Which of 15 crystals that contain gallium has a mean nearest-neighbour distance of 2.626 Å, within 0.030 Å? To answer this, the mean nearest-neighbour distance is calculated for one candidate at a time with PET-OMat-S in UPET 0.3.1. The mean atomic mass is already known for every candidate and is listed below.

| candidate | structure | mean atomic mass (u) |
|---|---|---|
| GaBi3Br3 | Pm-3m | 134 |
| Ga4In2As3P3 | Cm | 69 |
| Ga3InAsN3 | Cm | 55 |
| Al2Ga3InP6 | P-4m2 | 47 |
| GaIn3AsN3 | P3m1 | 66 |
| AlGaIn2Sb2As2 | Pmm2 | 90 |
| AlGa3In2N6 | P31m | 46 |
| Al2GaIn9N12 | P31m | 55 |
| GaAu2Sn2Bi | P-4m2 | 152 |
| GaInAsP | P3m1 | 73 |
| Ga4As3N | P3m1 | 65 |
| Y3Sc3GaN7 | R3m | 41 |
| Sc4GaN5 | C2/m | 32 |
| Ga3Ge2BiS8 | C222 | 59 |
| Y3Ga2InN6 | Cm | 50 |

Guided by earlier results for crystals that contain gallium, in which a higher mean atomic mass mostly came with a larger mean nearest-neighbour distance, the search picks its candidates accordingly.

For the first candidate, Sc4GaN5, the mean nearest-neighbour distance comes out as 2.221 Å. Since the result falls short of the target, the next candidate is GaInAsP, with a higher mean atomic mass of 73 u. Its result is 2.465 Å. A linear estimate puts the target at a mean atomic mass of about 100 u. Of the remaining crystals, AlGaIn2Sb2As2 is nearest, at 90 u, and it yields 2.620 Å. The search concludes with AlGaIn2Sb2As2, whose value of 2.620 Å meets the target.